# Search among crystals that contain rubidium for a given volume per atom

Task: among 10 crystals that contain rubidium, find one with a volume per atom of 64.551 Å³, within 2.000 Å³. Method: RPBE. Program: SIESTA. One candidate per run. The table gives the known mean atomic mass of each candidate.

| candidate | structure | mean atomic mass (u) |
|---|---|---|
| RbLaSn2O6 | P4/mmm | 55.78 |
| RbPb2PBr2 | P-6m2 | 115.11 |
| RbHgF3 | cubic perovskite | 68.61 |
| RbLaTi2O6 | P4/mmm | 41.61 |
| Rb4CuAsBr3 | P-6m2 | 80.01 |
| RbAlO2 | Fd-3m | 36.11 |
| RbC8 | Fddd | 20.17 |
| RbKBa6 | P-6m2 | 118.57 |
| Rb2PtCl6 | Fm-3m | 64.30 |
| RbBa3 | P6_3/mmc | 124.36 |

Earlier data on crystals that contain rubidium: mean atomic mass and volume per atom mostly rise together. So a higher mean atomic mass points to a larger volume per atom. This guides the selection.

The search starts with RbAlO2. Result: 17.242 Å³.

The last result is too low, so the search moves to a higher mean atomic mass. RbBa3 (124.36 u) gives 63.301 Å³.

This is the crystal we were looking for. No further candidate is needed.